Using VASP 6.6.1 and r2SCAN, we search for the pressure at which GeSiC2 (P3m1) reaches a mean nearest-neighbour distance of 1.9155 Å within 0.0010 Å. Calculations are available only at the following settings: 0, 2, 4 and 8 GPa.

Starting at 8 GPa, the calculation yields 1.8939 Å.
Physics tells us that pressure usually brings the atoms closer together. With the current value too low, the search moves to 2 GPa, which gives 1.9101 Å.
The linear estimate from the last two runs is about 0.0 GPa. Taking the nearest setting, 0 GPa, we find 1.9159 Å.
With this result inside the tolerance, the search ends after three runs.